For 9 crystals of the CdI2 type, the task is to find one whose Fermi velocity equals 3.52 ×10⁵ m/s within 0.10 ×10⁵ m/s, by calculating the Fermi velocity of single candidates in VASP 6.6.1 with BEEF-vdW.

The following values of volume per atom were taken from earlier calculations on the candidates.

```
candidate  volume per atom (Å³)
Cu2Rh                    13.155
Cu2Ir                    13.297
Hf2N                     15.627
Ni2Pt                    13.034
SiTe2                    29.376
CoNi2                    11.029
Ti2N                     12.465
Zr2N                     16.460
Se2C                     17.763
```

For crystals of the CdI2 type, earlier results indicate that the Fermi velocity is mostly higher where the volume per atom is larger. The candidates are chosen on this basis.

Cu2Ir was calculated first and yielded 4.00 ×10⁵ m/s.

To bring the value down, the search moved to a smaller volume per atom: CoNi2, with 11.029 Å³, gave 2.92 ×10⁵ m/s.

A linear estimate from the last two points places the target near a volume per atom of 12.289 Å³. The closest remaining candidate is Ti2N, at 12.465 Å³, which yielded 2.06 ×10⁵ m/s.

This step, with Ti2N, went the wrong way despite the rule of thumb, and the volume per atom alone clearly does not settle the matter. The search is continued. As the last result is too low, Cu2Rh, with a larger volume per atom (13.155 Å³), was calculated next and gave 3.52 ×10⁵ m/s.

The value falls within the tolerance, so the search was stopped at this crystal.